I searched 10 crystals of four elements for a formation energy of −0.733 eV/atom within 0.060 eV/atom. The formation energy of each candidate was computed individually with r2SCAN in the unnamed code.

The candidates and their known mean atomic masses are as follows.

| candidate | mean atomic mass (u) |
|---|---|
| TiTaNb2N4 (P3m1) | 59 |
| CaNiBN (P4/nmm) | 31 |
| Ba3Na3BiP2 (P-6) | 84 |
| Cd2Hg3Te3Se2 (Cm) | 137 |
| ZrPbBi2O6 (Pmm2) | 81 |
| Hf2V2SiGe (P4mm) | 93 |
| KScZr2O6 (P4/mmm) | 36 |
| Al3GaAsP3 (Pmm2) | 40 |
| Ni3IrSi2Ge2 (I4mm) | 71 |
| GaCuAg5Sn (Amm2) | 99 |

Earlier results show a tendency among crystals of four elements: a higher mean atomic mass mostly goes with a higher formation energy. This served as a guide for the choice.

1. I began with TiTaNb2N4, which gave −1.437 eV/atom.
2. The value was too low. Ba3Na3BiP2 has a higher mean atomic mass (84 u) and gave −0.947 eV/atom.
3. I estimated the required mean atomic mass at about 95 u with a straight line through the last two points. Hf2V2SiGe, at 93 u, was the closest match left and gave −0.740 eV/atom.

Its value matches the target of −0.733 eV/atom within the tolerance, so this is the crystal I was looking for.